Among 11 crystals of three elements, the search looks for one with an elastic constant C33 of 60 GPa (within 7 GPa). Each candidate is calculated separately with PET-MAD-S 1.6 in UPET.

Listed below is the volume per atom for each candidate, known from calculations carried out earlier.

| candidate | structure | volume per atom (Å³) |
|---|---|---|
| InBP2 | P3m1 | 18.139 |
| Co2IN | P-4m2 | 15.873 |
| Al3As2P | I-4m2 | 22.105 |
| HfTiC | R3m | 14.700 |
| PdSnBr6 | R-3 | 28.496 |
| Sr2ClF3 | R3m | 19.996 |
| CuAu2Sn3 | P6_3/mmc | 21.478 |
| BeHgS2 | P4/mmm | 17.532 |
| GaInS3 | P6_3/mmc | 21.175 |
| PtRhMo6 | P4/mmm | 15.264 |
| ThCu2Ge2 | P4/nmm | 17.480 |

Among crystals of three elements, earlier results suggest that the elastic constant C33 mostly falls as the volume per atom rises. The search uses this to choose the next candidate.

The search starts with ThCu2Ge2, whose elastic constant C33 turns out to be 171 GPa. The last result is too high, so a crystal with a larger volume per atom is next: Al3As2P, whose volume per atom is 22.105 Å³. It gives 109 GPa. To bring the result down, the search picks a crystal with a larger volume per atom: PdSnBr6 (28.496 Å³). It gives 60 GPa. This crystal meets the target of 60 GPa, which ends the search.